# The band gap of KNaPt4Se3S3 (Cm) and the biaxial strain in the (001) plane needed to hit the target

The question was what biaxial strain in the (001) plane brings the band gap of KNaPt4Se3S3 (Cm) to 1.01 eV, give or take 0.01 eV. I searched for the answer with PBE in GPAW 26.7.0. The settings available to me are -1.6, -0.8, 0, +0.8 and +1.6 %, and nothing in between.

I started at 0 % and got 0.98 eV.
This was too low. To see which way the value moves, I ran −0.8 % as well and got 1.01 eV.
That falls within the tolerance, so I did not need further runs. It took two runs in all.